The aim is to find which of 10 germanium-doped crystals has a maximum gap near the Fermi level of 1.2 eV, to within 0.1 eV. The maximum gap near the Fermi level is calculated for one candidate at a time with PBE in GPAW 26.7.0. The candidates and their distance to the site's neighbours, taken from earlier calculations, are shown below.

| candidate | crystal structure | defect | mean distance to neighbours (Å) |
|---|---|---|---|
| AgGaS2 | I-42d | Ge-doped, cell of 32 atoms | 2.42 |
| K3Au3Sb2 | R-3m | Ge-doped, cell of 32 atoms | 2.49 |
| BAs | – | Ge-doped, sheet, cell of 32 atoms | 2.45 |
| AlIn2AsP2 | P3m1 | Ge-doped, cell of 24 atoms | 2.53 |
| BN | – | Ge-doped, sheet, cell of 32 atoms | 1.84 |
| Al2Ga3As5 | R3m | Ge-doped, cell of 30 atoms | 2.54 |
| AlInP2 | R3m | Ge-doped, cell of 28 atoms | 2.43 |
| Zr2Fe2AsI | R3m | Ge-doped, cell of 24 atoms | 2.78 |
| KAs4ClO6 | P6/mmm | Ge-doped, cell of 36 atoms | 1.86 |
| Na3PSe4 | P-42_1c | Ge-doped, cell of 32 atoms | 2.39 |

Earlier results for germanium-doped crystals show that those with a larger distance to the site's neighbours mostly have a smaller maximum gap near the Fermi level, which guides the choice of candidate. The search starts with Ge-doped KAs4ClO6, which gives 1.8 eV. This is too high, so a crystal with a larger distance to the site's neighbours is tried next: Ge-doped Na3PSe4, whose distance to the site's neighbours is 2.39 Å. It gives 1.2 eV. With this result the crystal sought has been found, and the search ends.